The mean nearest-neighbour distance of In2SeS (R3m) depends on the share of Se replaced by Te, and the task is to find the setting at which it equals 2.595 Å within 0.005 Å. All calculations use PBE+D3(BJ) in GPAW 26.7.0. Only the settings 0, 33.3, 66.7 and 100 % are available for the runs.

As a starting point, a run at 66.7 % yields 2.631 Å.

The result so far is too high, but with only one point the direction of change is not yet known. A second run at 0 % gives 2.592 Å. This is within the tolerance, and the search ends here after two runs.